### TiC (rock salt): adjusting pressure to reach a chosen shortest interatomic distance

Using r2SCAN in the unnamed plane-wave code, we look for the pressure at which the shortest interatomic distance of TiC (rock salt) comes to 2.161 Å, with a tolerance of 0.001 Å. For this question, the available settings are -1, 0, 0.9, 2.1, 4.5, 9, 15, 22.5 and 30 GPa, and we cannot compute any values in between.

The first run, at 0 GPa, gives 2.164 Å.

The current value is too high, and pressure usually brings the atoms closer together. The next setting is therefore 4.5 GPa. It returns 2.152 Å.

We fit a straight line to the last two runs and find the target at roughly 1.13 GPa. Running at 0.9 GPa, the nearest available setting, gives 2.161 Å.

This lies within the tolerance of the target, so the search ends after three runs.